Choosing the biaxial strain in the (110) plane that gives VMoC2 (P4/mmm) a target Fermi velocity

Problem: at which biaxial strain in the (110) plane does the Fermi velocity of VMoC2 (P4/mmm) reach 5.036 ×10⁵ m/s, within 0.010 ×10⁵ m/s? We answer this with PBEsol calculations in Elk. These values were computed on structures relaxed beforehand with PBE. Calculations are available only at the following settings: 0, +0.75, +1.5 and +2.25 %.

The first run, at 0 %, gives 5.303 ×10⁵ m/s. Our first choice was an extreme setting, and it produced a value that is too high. Only one side of the range is left to search. Running +1.5 % gives 5.122 ×10⁵ m/s.

The linear estimate from the last two runs is about +2.21 %. Taking the nearest setting, +2.25 %, we find 5.033 ×10⁵ m/s. With this result inside the tolerance, the search ends after three runs.